## Crystals of space group C222 screened by maximum zone-centre phonon frequency without LO shift

Which of 11 crystals of space group C222 has a maximum zone-centre phonon frequency without LO shift of 638.9 cm⁻¹, within 10.0 cm⁻¹? Candidates are calculated one by one with MACE-MPA-0 in MACE.

The mean nearest-neighbour distance of every candidate is known from earlier calculations and listed below.

| candidate | mean nearest-neighbour distance (Å) |
|---|---|
| W2MoSi6 | 2.5463 |
| Hf2CoIr3Si4 | 2.4466 |
| ZrHf2NbO8 | 2.0709 |
| GaGe2Sb3Se8 | 2.7665 |
| CoCuSn8 | 2.7074 |
| In8AgAu | 2.8864 |
| NiPdSn8 | 2.7401 |
| CoAgSn8 | 2.7186 |
| CoAuSn8 | 2.7201 |
| Al8CoCu2Pt | 2.5177 |
| Ti2WGe6 | 2.6550 |

For crystals of space group C222, a larger mean nearest-neighbour distance has mostly come with a lower maximum zone-centre phonon frequency without LO shift in earlier results, and the choice uses this.

1. To begin, GaGe2Sb3Se8 was calculated. It gives 172.9 cm⁻¹.
2. Too low. A crystal with a smaller mean nearest-neighbour distance comes next: ZrHf2NbO8, at 2.0709 Å. It gives 637.4 cm⁻¹.

This is the crystal that was looked for.